We wish to identify which of 9 crystals that contain cadmium comes within 10.00 cm⁻¹ of a maximum zone-centre phonon frequency without LO shift of 178.73 cm⁻¹. Each candidate is calculated separately in VASP with PBEsol.

Before we begin, it is helpful to see the volume per atom of each candidate. The values in the table come from earlier calculations.

```
candidate  structure  volume per atom (Å³)
Mg2ZnCdO4       C2/m                 10.42
MnCdTe2         P3m1                 32.30
Be4CdTe5       I-4m2                 24.25
CdHg2S3        I-4m2                 25.28
CaCdGeP2      P6_3mc                 22.72
Cd3TeSe2       I-4m2                 30.15
CdS         wurtzite                 24.82
SrCdAsBr        Pmm2                 29.70
CaCd2         I4/mmm                 24.59
```

To choose among the candidates, we can draw on earlier results for crystals that contain cadmium. In these, crystals with a larger volume per atom mostly have a lower maximum zone-centre phonon frequency without LO shift.

We begin with Be4CdTe5. Its maximum zone-centre phonon frequency without LO shift comes out as 516.34 cm⁻¹. We are above the target, so we look for a larger volume per atom. The choice falls on MnCdTe2, with 32.30 Å³, which gives 184.57 cm⁻¹. With this result we have found the crystal we were looking for, and no further candidates need to be examined.